## Fermi velocity of NbRuN2 (P4/mmm) as a function of pressure

The question is at which pressure the Fermi velocity of NbRuN2 (P4/mmm) comes to 4.156 ×10⁵ m/s to within 0.010 ×10⁵ m/s. It is answered by calculations with PBE in FLEUR. No setting other than 0, 3, 6, 9 and 12 GPa can be used in the runs.

Starting at 3 GPa, the calculation yields 4.049 ×10⁵ m/s. With the result below the target and only one point available, a probe at 6 GPa follows and yields 4.101 ×10⁵ m/s. On a linear estimate the target lies at about 9.2 GPa. Of the settings available, 9 GPa is nearest. It gives 4.151 ×10⁵ m/s. The value is within the tolerance, which ends the search after three runs.